At which strain along [001] under uniaxial stress does the volume per atom of MoSiGe (I4mm) come to 14.00 Å³, within 0.01 Å³? We answer this with PBEsol calculations in GPAW. Calculations are available only at -1.5, -0.75, 0, +0.75 and +1.5 %.

A first run at +0.75 % returns 14.13 Å³.

The value so far is too high. Since stretching a crystal usually gives it more volume, the next run used 0 %, which gave 14.07 Å³.

Drawing a straight line through the last two results gives about -0.87 % for the target. At -0.75 %, the nearest setting available, the result is 14.00 Å³.

The result meets the target of 14.00 Å³ within the tolerance, ending the search after three runs.